We looked for a crystal among 14 crystals of space group P-4m2 whose band gap is 1.125 eV, with a tolerance of 0.200 eV. Each candidate was calculated in turn with PW91 in VASP. Earlier calculations give us the volume per atom of each candidate, listed in the following table.

```
candidate   volume per atom (Å³)
SiGeSn2                    29.12
GeSn3                      33.43
InAlN2                     13.10
HgCdTe2                    36.56
Zr2NiPdSn2                 20.64
HfSiSe4                    23.30
Si7Ge8Sn                   23.00
Zr3HfO8                    11.44
ZrHfSe4                    24.10
TaAlO4                     10.09
YTaO4                      11.66
ZrHfO4                     11.36
ZnCdO2                     14.50
ZnCdTe2                    32.77
```

To pick candidates, we used a trend from earlier results for crystals of space group P-4m2. There, a larger volume per atom mostly comes with a smaller band gap. The first candidate is Zr2NiPdSn2, and its band gap comes out as 0.193 eV. That falls short of the target. Moving to a smaller volume per atom, we tried ZnCdO2 at 14.50 Å³, which gives 0.000 eV. Against our rule of thumb, ZnCdO2 ends up further from the target. This shows that the volume per atom is not the only thing that counts, so we continued the search. A result that is too low calls for a smaller volume per atom. The candidate TaAlO4 has 10.09 Å³. It yields 2.973 eV. A straight line through the last two results puts the target at a volume per atom of about 12.83 Å³. Of the candidates left, InAlN2 comes nearest (13.10 Å³), and it gives 1.041 eV. This crystal fits the target of 1.125 eV, and the search ends after four runs.